We calculate the mean nearest-neighbour distance of 17 crystals that contain palladium with SevenNet-0 in SevenNet, one candidate at a time, until one comes within 0.030 Å of 2.835 Å.

To guide the choice, here is the known mean atomic mass of each candidate.

```
candidate     structure  mean atomic mass (u)
Mn2FePd9         P4/mmm                  93.6
AlCuPd2            Pmmm                  75.8
Sr3CaIn2Pd4          P1                  95.8
MgPdO2             Pmna                  40.7
CaPd5            P6/mmm                  95.4
Fe2PdPt            Cmmm                 103.3
Ta2PdO6         P-42_1m                  62.7
LiCuPd             Imma                  59.0
PdIrRu2Si2        P-6m2                  92.8
CuAg6Pd5Sn4        Fmm2                 107.4
In2Pd               R3m                 112.0
BaPdS2             Imma                  77.0
Co2Cu4PdPt         P4mm                  84.2
Li2AgAuPd2O4       Pmm2                  59.6
Ti2TaPd3Ge3        Amm2                  90.4
InAu4Pd7          P-43m                 137.3
PdPtTe2           P-3m1                 139.2
```

In earlier results for crystals that contain palladium, the mean nearest-neighbour distance was mostly larger where the mean atomic mass was higher. We use that to pick the next candidate. For Co2Cu4PdPt, the first candidate, we get 2.528 Å. We need to go up, so we try In2Pd, whose mean atomic mass of 112.0 u is higher. The calculation gives 2.778 Å. The result is below the target. Next is InAu4Pd7, whose mean atomic mass is higher at 137.3 u, and it comes out at 2.685 Å. For InAu4Pd7, the value went the wrong way despite the rule of thumb. The mean atomic mass does not tell the whole story. We need to go up, so we try PdPtTe2, whose mean atomic mass of 139.2 u is higher. The calculation gives 2.813 Å. This is the crystal we were looking for, and the search ends here.